**Screening crystals that contain arsenic by band gap**

We look for the crystal among 13 crystals that contain arsenic whose band gap is 1.08 eV, within 0.04 eV, and calculate the band gap of one candidate at a time with HSE06@PBE in GPAW. The structures we use had previously been relaxed with a different method, r2SCAN. Each candidate's mean atomic mass is known in advance, as the following table shows.

| candidate | structure | mean atomic mass (u) |
|---|---|---|
| Al4AsP3 | R3m | 34.5 |
| Al4GaAs5 | Cm | 55.2 |
| Al2Ga3InAs6 | Pm | 69.0 |
| Al2SbAs | P-4m2 | 62.7 |
| GaBAs2 | P-4m2 | 57.6 |
| GaAlAs2 | Pmc2_1 | 61.6 |
| B2SbAs | Pm | 54.6 |
| KSiAsO | R3m | 39.5 |
| K4CdAs2 | R-3m | 59.8 |
| Al6SbAs4P | C222 | 51.2 |
| GaSb4As5 | Cm | 93.1 |
| LiAsO3 | R-3 | 26.0 |
| AlIn2As3 | Pm | 80.2 |

Earlier results indicate that, within crystals that contain arsenic, the band gap is mostly smaller where the mean atomic mass is higher. This trend guides the selection. The search starts with Al6SbAs4P, whose band gap comes out at 1.81 eV. To bring the result down, the next candidate is GaAlAs2, whose mean atomic mass of 61.6 u is higher. It gives 1.69 eV. That is too high, so the next candidate has a higher mean atomic mass: Al2Ga3InAs6, at 69.0 u. It gives 1.36 eV. From the last two results, a linear estimate places the target at a mean atomic mass of about 75.3 u. We choose AlIn2As3, whose mean atomic mass of 80.2 u is nearest, and obtain 0.97 eV. This search ends without success. Judging by the guiding rule and the results to date, the wanted crystal should show a mean atomic mass from 69.0 u to 80.2 u. The candidates not yet tried all lie outside that interval. The closest value comes from AlIn2As3: 0.97 eV.